# Worked example: choosing among films with (100) faces by ionisation energy

Consider 15 films with (100) faces. Using LDA in CP2K 2026.2, we calculate the ionisation energy candidate by candidate until one reaches 5.7 eV within 0.1 eV. We start from structures that had already been relaxed with PBE.

For each candidate, the band gap has been calculated before, and we gather these values in the table below.

| candidate | crystal structure | film | band gap (eV) |
|---|---|---|---|
| Al2Ga3P5(100) | I-4m2 | 5.8 Å | 0.429 |
| Ga2In3As4P(100) | Imm2 | 6.3 Å | 0.328 |
| Si3GeC2(100) | Imm2 | 9.7 Å | 0.510 |
| CO2(100) | P4_12_12 | 8.2 Å | 4.976 |
| Zn4CdSe5(100) | I-4m2 | 6.2 Å | 1.556 |
| ZrTiO4(100) | I-4m2 | 3.9 Å | 3.447 |
| Ge3SnPb2(100) | I-4m2 | 4.5 Å | 0.415 |
| Sc3GaN4(100) | I4/mmm | 4.5 Å | 1.228 |
| GaInAsP(100) | Pmn2_1 | 8.3 Å | 1.138 |
| Al2Ga3As5(100) | Imm2 | 6.1 Å | 0.330 |
| Mg5ZnO6(100) | C2/m | 19.2 Å | 2.996 |
| ScInO3(100) | C2/m | 5.8 Å | 2.466 |
| In5Sb3As2(100) | I-4m2 | 4.6 Å | 0.811 |
| KLaTi2O6(100) | I-42m | 5.5 Å | 2.925 |
| Ga2O3(100) | C2/m | 18.2 Å | 1.802 |

For films with (100) faces, earlier results indicate that band gap and ionisation energy mostly rise together: those with a larger band gap tend to have a higher ionisation energy. We let this steer the search.

The search opens with Ga2In3As4P(100), whose ionisation energy is 5.0 eV. Since the result is too low, we choose GaInAsP(100), whose band gap of 1.138 eV is larger. The calculation gives 5.3 eV. The straight line through the two latest results meets the target at a band gap of about 2.218 eV. Among the remaining crystals ScInO3(100), with 2.466 eV, is closest, and its result is 6.9 eV. If the last two results are joined by a straight line, the target falls at a band gap of about 1.470 eV. The remaining candidate closest to this is Zn4CdSe5(100), with 1.556 eV, and we find 5.7 eV. The result meets the condition, so this is the crystal sought, found after four runs.